In this example we ask at which biaxial strain in the (001) plane the minimum direct gap of ZnS (zinc blende) reaches 1.951 eV, within 0.010 eV. We answer the question with calculations using revPBE in FLEUR. The crystal structures used here had previously been relaxed with PBE. The calculations can be carried out only at the following settings: -2.4, -1.2, 0, +1.2 and +2.4 %.

To begin with, we try 0 %, and the result is 2.144 eV. This is too high. Since a single run does not tell us in which direction to go, we make a second run at +1.2 %, which gives 2.044 eV. Assuming a straight line through the two most recent points, we expect the target at about +2.3 %. The run at +2.4 %, the nearest available setting, gives 1.949 eV. This is within the tolerance of the target, so the search ends here after three runs.